Linear thermal expansion coefficient at 300 K across crystals of space group P-6m2: finding a crystal with a set value

Suppose a linear thermal expansion coefficient at 300 K of 4.2 ×10⁻⁶/K is required, within 0.5 ×10⁻⁶/K. Which of 15 crystals of space group P-6m2 provides it? We calculate candidates one at a time, using VASP with PBEsol. Before starting, we collect the shear modulus of each candidate from earlier calculations in a table.

| candidate | shear modulus (GPa) |
|---|---|
| TiWN2 | 244.0 |
| ZrMoC2 | 147.3 |
| ZrWC2 | 157.8 |
| Al3Rh | 33.3 |
| BaAgAs | 30.9 |
| Ta2NbN3 | 248.4 |
| BaLiAs | 24.5 |
| Al3Ni | 26.0 |
| NiIr3 | 135.3 |
| RbSrCO3F | 24.1 |
| Al3Ag | 35.8 |
| BaPdAs | 26.4 |
| Al2NiCu | 69.0 |
| Al3Pt | 30.2 |
| TiNbN2 | 188.3 |

Earlier results for crystals of space group P-6m2 show that those with a higher shear modulus mostly have a smaller linear thermal expansion coefficient at 300 K. This guides the choice of the next candidate.

For NiIr3, the first candidate, the result is 7.0 ×10⁻⁶/K. To bring the result down, the search picks a crystal with a higher shear modulus: TiNbN2 (188.3 GPa). It gives 5.5 ×10⁻⁶/K. By a straight line through the two latest results, the target lies near a shear modulus of 234.2 GPa. Trying TiWN2 (244.0 GPa) gives 4.4 ×10⁻⁶/K. Since this crystal meets the target, the search is complete after three runs.